The task is to find the share of Ga replaced by In that brings the band gap of Ga2TeS2 (I4_1md) to 1.54 eV, within 0.01 eV. Each run uses PBEsol in VASP. Only the settings 0, 25, 50, 75 and 100 % are available for this search.

Starting at 50 %, the calculation gives 1.60 eV. The result lies above the target. A second run at 75 % shows the direction and gives 1.57 eV. A linear estimate from the last two runs puts the target near 100 %. The run at 100 %, the closest setting available, gives 1.54 eV. This lies within the tolerance, so the search stops here.

All runs appear below in the sequence in which they were carried out.

```
share replaced (%)  band gap (eV)
50                           1.60
75                           1.57
100                          1.54
```